To find the biaxial strain in the (001) plane at which AlGaO3 (C2/m) attains a mean nearest-neighbour distance of 1.815 Å, within 0.001 Å, we performed a series of PBEsol calculations with Quantum ESPRESSO. Since runs are possible only at -0.75, 0, +0.75 and +1.5 %, the answer is restricted to these values.

The first calculation, at +0.75 %, gives 1.812 Å.

It is known that stretching a crystal usually moves its atoms apart. As the current result was too low, this pointed to +1.5 % as the next setting, and the run there gave 1.815 Å.

This is close enough to the target of 1.815 Å to fall within the tolerance, which ended the search.